Target film height for GaTe (single layer), varying the biaxial strain in its plane

For GaTe (single layer), the biaxial strain in its plane is varied until the film height is 4.96 Å within 0.01 Å. Each run is a MACE-MPA-0 calculation in MACE 0.3.16. The settings open to us are limited to -2.4, -1.2, 0, +1.2 and +2.4 %.

A first calculation at 0 % yields 5.00 Å.

Too high. With one point the direction is unknown, so the next run is at +1.2 %, giving 4.96 Å.

The search ends with this run, as the result lies within the tolerance.